The question is at which biaxial strain in the (001) plane the band gap of CaCu2O2 (I4_1/amd) reaches 1.654 eV, within 0.010 eV. Calculations with PBE in VASP 6.6.1 answer it. Calculations can be performed at -2, -1, 0, +1 and +2 % and at no other setting.

The first run is made at 0 %. It gives 1.587 eV.

The value falls short of the target. One result does not fix the direction. A second run at −1 % yields 1.527 eV.

A linear estimate from the last two runs gives about +1.1 %. The closest setting available is +1 %. The run there gives 1.651 eV.

The tolerance is met. The search concludes with three runs in total.